This memo sets out a search among 11 crystals of space group Pm-3m for an effective electron mass of 0.14 mₑ within 0.02 mₑ, calculating one candidate at a time with PBE in FLEUR. Relaxed structures from PBEsol served as the starting point for these calculations.

Earlier calculations give the following values of band gap for the candidates.

| candidate | band gap (eV) |
|---|---|
| Mg3PCl3 | 2.4 |
| Sr4SeS3 | 2.4 |
| CsK3Cl4 | 4.7 |
| Ca4S3O | 2.2 |
| Cd3PbF8 | 2.8 |
| Ca3SbN | 0.4 |
| Ba4S3O | 1.5 |
| Rb4ClF3 | 5.3 |
| Na3LiH4 | 3.6 |
| Mg3NCl3 | 2.5 |
| Ba4SeO3 | 1.9 |

In crystals of space group Pm-3m, earlier calculations show the effective electron mass tending to be larger when the band gap is larger. Candidates are chosen with this in mind.

We began with Na3LiH4, which gives 0.64 mₑ. Being too high, this points towards a smaller band gap. The candidate Ca4S3O, with a band gap of 2.2 eV, gives 0.43 mₑ. The value exceeds the target. We therefore moved to Ba4S3O, whose band gap is smaller at 1.5 eV, and obtained 0.45 mₑ. Ba4S3O went the wrong way, against the expected trend. Evidently the band gap does not decide the matter alone. Since the value is too high, the search moves to a smaller band gap and takes Ca3SbN (0.4 eV), which yields 0.15 mₑ. This is the crystal sought, and the search ends after four runs.